To find the pressure at which the volume per atom of BaZrAl2O6 (R32) comes to 10.3 Å³ (within 0.1 Å³), I did a series of rigid-ion Morse calculations with LAMMPS. The setup allows runs at 0, 3, 6 and 12 GPa, but not at any other setting.

First I tried 0 GPa and got 10.9 Å³. With the current value too high, and given that pressure lowers the volume per atom, the sensible next step was 3 GPa. It produced 10.7 Å³.

The step was in the right direction but too short, so the next run was at 6 GPa, giving 10.6 Å³. Going by a straight line through the last two points, about 15.0 GPa should hit the target. The nearest setting, 12 GPa, gave 10.3 Å³. This lands close enough to the target of 10.3 Å³, and the search ended after four runs.